Screening of tin-doped crystals for a set change in volume per atom

r2SCAN+SOC calculations in the unnamed plane-wave code are run one candidate at a time to find which of 12 tin-doped crystals has a change in volume per atom of 1.1 %, within 0.1 %. The table below lists the distance to the site's neighbours of each candidate, taken from earlier calculations.

| candidate | crystal structure | defect | mean distance to neighbours (Å) |
|---|---|---|---|
| AlAgO2 | R-3m | Sn-doped, cell of 28 atoms | 2.0546 |
| NiSi | P2_13 | Sn-doped, cell of 32 atoms | 2.5509 |
| Ti2SbP | P6_3/mmc | Sn-doped, cell of 32 atoms | 2.8400 |
| InRh | CsCl type | Sn-doped, cell of 32 atoms | 2.7367 |
| Al | fcc | Sn-doped, cell of 27 atoms | 2.9074 |
| SiC | R3m | Sn-doped, cell of 40 atoms | 2.0730 |
| Nb4Al3 | P6/mmm | Sn-doped, cell of 28 atoms | 2.8765 |
| CuPd | CsCl type | Sn-doped, cell of 32 atoms | 2.6371 |
| NbAlRu2 | Heusler | Sn-doped, cell of 32 atoms | 2.7181 |
| Ag | P6_3/mmc | Sn-doped, cell of 36 atoms | 2.9426 |
| Ti2InN | P6_3/mmc | Sn-doped, cell of 32 atoms | 3.0128 |
| TiS | NiAs type | Sn-doped, cell of 36 atoms | 2.6505 |

Guiding the choice here is a trend from earlier results for tin-doped crystals, in which a larger distance to the site's neighbours mostly comes with a smaller change in volume per atom.

The search begins with Sn-doped Ti2InN, which gives −0.1 %.

Sn-doped Ti2SbP follows, as its distance to the site's neighbours of 2.8400 Å is smaller and the last result was too low. The result is 0.1 %.

Too low. Next comes Sn-doped TiS, whose distance to the site's neighbours is smaller at 2.6505 Å, and it gives 3.8 %.

A straight line through the last two results puts the target at a distance to the site's neighbours of about 2.7888 Å. Of those left, Sn-doped InRh comes nearest (2.7367 Å), and it gives 0.1 %.

Drawing a straight line through the last two results points to a distance to the site's neighbours of about 2.7134 Å. Sn-doped NbAlRu2, with 2.7181 Å, is nearest among those left and gives 1.1 %.

This is within the tolerance of the target, so this crystal is the one sought.